For CdS (zinc blende), which thickness of a film with (110) faces gives an electron affinity of 4.648 eV, within 0.030 eV? We answer this with calculations in VASP 6.6.1, using PBE. Runs are possible at 6.3, 10.5, 14.6 and 18.8 Å and at no other settings.

The search starts at 14.6 Å. The result there is 4.540 eV. That is too low, and one run does not show which way to go, so a second run is made at 6.3 Å. It gives 4.130 eV.

The last step led away from the target, so we change direction and run at 18.8 Å. The result is 4.634 eV. Since this is close enough to 4.648 eV, the search ends at this point.